Here we search 12 crystals that contain indium for one whose effective hole mass comes to 0.962 mₑ within 0.030 mₑ. Calculations with LDA in FLEUR MaX-R8.1 are run for one candidate at a time. Before these calculations, the structures had been relaxed with another method, PBEsol. The table below lists the band gap for each candidate, taken from earlier calculations.

```
candidate	band gap (eV)
InGaZnO4 (R3m)	1.2
Y2AlInN4 (P2/m)	1.4
Sc2AlInN4 (R3m)	0.9
ScInN2 (R3m)	1.3
Al2InSb3 (P3m1)	0.5
ScInO3 (R32)	2.8
Al2InN3 (I-4m2)	1.8
Ga2InN3 (I-4m2)	0.7
YInN2 (R-3m)	1.1
Y2ScInN4 (R3m)	0.8
Sc4InN5 (R-3m)	0.4
AlIn4N5 (I4/mmm)	0.3
```

Earlier results for crystals that contain indium show that those with a larger band gap mostly have a larger effective hole mass. We used this to guide our choice of candidates.

We start with Sc2AlInN4. Its effective hole mass is 0.628 mₑ.

That is too low. The next candidate should have a larger band gap, so we choose ScInN2, with 1.3 eV, and obtain 0.969 mₑ.

So this is the crystal that was sought, and the search ends at this point.